**Screening of crystals of space group P-3m1 for a target refractive index**

A refractive index of 1.552, within 0.050, is the target for a search among 11 crystals of space group P-3m1. Each candidate is calculated in turn with PBEsol in VASP. The minimum direct gap of each candidate is known from earlier calculations and is listed below.

| candidate | minimum direct gap (eV) |
|---|---|
| Sc2O3 | 3.9 |
| YBiO3 | 2.3 |
| Sr2CaTe3 | 2.4 |
| Ba3ZrTi2O9 | 2.3 |
| Y2InN3 | 1.9 |
| ZnBe2N2 | 3.6 |
| LuF3 | 6.7 |
| K2PdC2 | 1.4 |
| Ce2SnO6 | 1.7 |
| Sc2GaInO6 | 2.1 |
| K2NaCl3 | 5.0 |

Among crystals of space group P-3m1, a larger minimum direct gap has mostly gone with a lower refractive index in earlier results. The choice of candidate is guided by this.

The search starts with Ba3ZrTi2O9, which gives 2.451.

With the result too high, LuF3 is calculated next, as its minimum direct gap of 6.7 eV is larger. The value obtained is 1.572.

This result is close enough to 1.552, and the crystal is taken as the one sought. In total, two runs were made.